The aim is a crystal with a formation energy of −0.3309 eV/atom, within 0.0200 eV/atom, chosen from 12 crystals of space group Pm-3n. Candidates are calculated one by one with LDA in GPAW 26.7.0. Here is the volume per atom of each candidate, as found in earlier calculations.

| candidate | volume per atom (Å³) |
|---|---|
| V3Ir | 12.91 |
| Nb3Ge | 16.20 |
| MgO | 14.07 |
| Mo3Si | 14.06 |
| V3Pt | 13.12 |
| Nb3Sn | 17.68 |
| Nb3Au | 16.94 |
| Mo3Ge | 14.43 |
| Ta3Au | 17.00 |
| Nb3Hg | 17.45 |
| PtMo3 | 14.88 |
| V3Pd | 13.05 |

Earlier results tell me that, for crystals of space group Pm-3n, the formation energy mostly follows the volume per atom. This guides which candidate I try next.

My first choice is Nb3Hg, with a result of 0.0420 eV/atom.

Too high, then. I move to Nb3Ge, whose volume per atom is smaller at 16.20 Å³, and get −0.3422 eV/atom.

This is close enough to the target of −0.3309 eV/atom, so I stop here with this crystal after two runs.